Identifying a crystal with a chosen formation energy among crystals that contain boron

Among 17 crystals that contain boron, the aim is a formation energy of 0.30 eV/atom (tolerance 0.07 eV/atom). Candidates are calculated one by one using rVV10 in the unnamed code. The table lists the volume per atom for every candidate, taken from previous calculations.

```
candidate  structure  volume per atom (Å³)
MnBN2          P-6m2                12.659
B2SbN           Amm2                17.562
BP              Fmm2                16.985
GaBSbN           R3m                15.847
InB3N4         P-6m2                12.680
AlBSeC          P3m1                12.778
GaInBN3         Amm2                13.122
BSbN2           C2/m                14.109
GaB3As2N2       Pmm2                14.694
ScB3P4          Amm2                17.550
AlB2N3          Fmm2                10.466
ScBN2          P-3m1                10.230
AlB3As4         C2/m                18.892
Ga2B2AsN3       Pmm2                14.811
ScB2N3          C2/m                 9.146
AlBN2           Pmma                12.063
GaB2Sb2P        Amm2                23.504
```

The choice of the next candidate follows a trend seen in earlier results for crystals that contain boron: a larger volume per atom mostly accompanies a higher formation energy. We start with GaBSbN, which gives 0.08 eV/atom. Since the value lies below the target, we choose ScB3P4, a crystal with a larger volume per atom (17.550 Å³). It returns 0.20 eV/atom. A straight line through the last two results puts the target at a volume per atom of about 18.969 Å³. Of the remaining candidates, AlB3As4 comes nearest (18.892 Å³) and gives 0.29 eV/atom. The search concludes with this crystal, which matches the target.